**Locating the biaxial strain in the (001) plane at which ScN (rock salt) attains a given volume per atom**

Calculations with PBE in Quantum ESPRESSO 7.5 are used to locate the biaxial strain in the (001) plane at which the volume per atom of ScN (rock salt) reaches 11.217 Å³ to within 0.020 Å³. Runs are limited to -2.25, -1.5, -0.75 and 0 %, and no intermediate settings are available.

At 0 %, the starting point, the result is 11.469 Å³. Physically, stretching a crystal usually gives it more volume. As the value so far is too high, the next run was made with −0.75 %, which yields 11.345 Å³. A linear estimate from the last two results places the target near −1.52 %. We therefore run at −1.5 %, the closest available setting, and obtain 11.220 Å³. With this, the target of 11.217 Å³ is met within the tolerance, and the search stops here.